# Finding the strain along [001] under uniaxial stress that gives BP (zinc blende) a chosen minimum direct gap

Suppose we want the minimum direct gap of BP (zinc blende) to be 4.255 eV, within 0.010 eV. At which strain along [001] under uniaxial stress does this happen? We find out through calculations with HSE06, run in the unnamed code. Only -2.4, -1.6, -0.8 and 0 % are available as settings for the runs, and any answer must be chosen from among them.

A first run at 0 % gives us 4.353 eV. Since the first run sat at the edge of the available settings and its value was too high, all remaining candidates lie on one side. Of these, -1.6 % comes next, and it gives 4.168 eV. A straight line through the last two runs reaches the target at about -0.85 %. The nearest setting available is -0.8 %, and it gives 4.260 eV. The result lies within the tolerance, which means the search is finished. Reaching 4.255 eV took three runs.